### Which biaxial strain in the (010) plane gives ZrWBi2O8 (C2) the wanted strain normal to the plane?

For ZrWBi2O8 (C2), the task is to find the biaxial strain in the (010) plane at which the strain normal to the plane comes to -1.302 %, give or take 0.200 %. The runs were done with MACE-MPA-0 in MACE. Since the calculations can only be done at -2.4, -1.2, +1.2 and +2.4 %, the question really comes down to which of these settings gets closest.

The first run, at +2.4 %, gives -2.205 %. The current result is too low, and a crystal that is stretched in a plane usually gets thinner across it. Putting those two together, the next setting to try was -1.2 %. It gave 1.287 %.

From the last two runs, a linear estimate gives about +1.5 %. Taking the nearest available setting, +1.2 %, the result is -1.184 %. This result is within the tolerance, which ends the search.

So you can follow the steps, I have put all the runs in a table in the order they were made.

```
strain (%)	normal strain (%)
2.4	-2.205
-1.2	1.287
1.2	-1.184
```